Using LDA in CP2K 2026.2, we calculate the density of states near the Fermi level of 12 crystals of space group Pmn2_1 one by one until one reaches 0.30 states/eV per atom, within 0.01 states/eV per atom. Before these calculations, the structures had been relaxed with another method, PBE. Before the search begins, the mean atomic mass is already available for every candidate, as shown below.

<table>
<tr><th>candidate</th><th>mean atomic mass (u)</th></tr>
<tr><td>Cr2AsP</td><td>52.47</td></tr>
<tr><td>NiCuAgSn</td><td>87.20</td></tr>
<tr><td>TiNiSiGe</td><td>51.82</td></tr>
<tr><td>CoNiSiGe</td><td>54.59</td></tr>
<tr><td>CrTeC</td><td>63.87</td></tr>
<tr><td>ZrNiSi2</td><td>51.52</td></tr>
<tr><td>CoNiGe2</td><td>65.72</td></tr>
<tr><td>CoCuSi2</td><td>44.66</td></tr>
<tr><td>InNi2Sb</td><td>88.49</td></tr>
<tr><td>TiNiGe2</td><td>62.95</td></tr>
<tr><td>ZrTiSi2</td><td>48.82</td></tr>
<tr><td>GaNi2As</td><td>65.51</td></tr>
</table>

For crystals of space group Pmn2_1, previous results suggest a simple guide: where the mean atomic mass is higher, the density of states near the Fermi level is mostly higher as well. The candidates are picked with this in mind.

For GaNi2As, the first candidate, the calculated density of states near the Fermi level is 0.40 states/eV per atom. Since the result lies above the target, we turn to a crystal with a lower mean atomic mass. This is CoNiSiGe, at 54.59 u, and it gives 0.37 states/eV per atom. Because this is too high, we try ZrTiSi2, which has a lower mean atomic mass (48.82 u), and obtain 0.30 states/eV per atom. This crystal meets the target of 0.30 states/eV per atom, and the search stops after three runs.